A density of 5.165 g/cm³, to within 0.100 g/cm³, is sought among 11 crystals of space group Fd-3m. Each candidate in turn is calculated with CHGNet 0.3.0 in the chgnet package.

Each candidate is listed below together with its mean atomic mass, which is already known.

| candidate | mean atomic mass (u) |
|---|---|
| Ca2Ta2O7 | 50 |
| HfTe2 | 145 |
| KAlO2 | 25 |
| Ta2Cd2O7 | 64 |
| RbAlO2 | 36 |
| CuO2 | 32 |
| Fe3O4 | 33 |
| Co3O4 | 34 |
| Ge3N4 | 39 |
| Cu3O4 | 36 |
| Si3N4 | 20 |

Previous work on crystals of space group Fd-3m shows that a higher mean atomic mass usually goes with a higher density. Within crystals of space group Fd-3m, this serves as a guide when choosing which candidate to calculate. For Co3O4, the first candidate, the density comes out at 5.900 g/cm³. Too high, so the search moves to a lower mean atomic mass. Si3N4, at 20 u, yields 3.954 g/cm³. On a straight line through the two latest results, the target corresponds to a mean atomic mass of about 29 u. Among the remaining candidates CuO2 is nearest, with 32 u. Its value is 4.478 g/cm³. The value is too low. A crystal with a higher mean atomic mass is taken next, Fe3O4 (33 u), and gives 4.950 g/cm³. The search ends here without a result. By the rule applied and the data gathered, the mean atomic mass of the wanted crystal ought to lie between 33 u and 34 u. No remaining candidate has a value in this window. The closest approach was 4.950 g/cm³, for Fe3O4.